Searching among crystals that contain selenium for a given minimum direct gap

Among 16 crystals that contain selenium, we look for one whose minimum direct gap comes to 0.31 eV, allowing 0.06 eV. The minimum direct gap is obtained with PBE in CP2K, candidate by candidate. Relaxation of the crystal structures had been carried out with PBEsol before the present calculations. As a guide, the known mean atomic mass of each candidate is collected in the table that follows.

| candidate | structure | mean atomic mass (u) |
|---|---|---|
| Mg5SeS4 | R3m | 33 |
| ZrSn3Se2S6 | Cm | 66 |
| MgZn2Te2Se | Imm2 | 82 |
| CdSe | P6_3mc | 96 |
| BaHg2Si2Se7 | Pc | 96 |
| Mg3Zn3SeS5 | P3m1 | 42 |
| Pb6TeSe2S3 | C2/m | 135 |
| Zn5Se2S3 | R3m | 58 |
| ZnCdSe2 | R3m | 84 |
| Zr3TeSe3S2 | R3 | 78 |
| Cd6TeSe2S3 | Cm | 88 |
| Mg4Zn4Se3S5 | R3m | 47 |
| YAlSe3 | Imma | 71 |
| MgZn3Se4 | Pm | 67 |
| Y3CuTeSeS3 | P-6 | 70 |
| ZnGa2Se2S2 | C2 | 61 |

Previous results for crystals that contain selenium indicate that a higher mean atomic mass mostly comes with a smaller minimum direct gap. Candidates are chosen with this in mind.

We begin with BaHg2Si2Se7, which gives 1.07 eV. This is too high, so a crystal with a higher mean atomic mass comes next: Pb6TeSe2S3, with 135 u. It gives 0.34 eV. That matches the target of 0.31 eV within the tolerance, so this is the crystal that was looked for.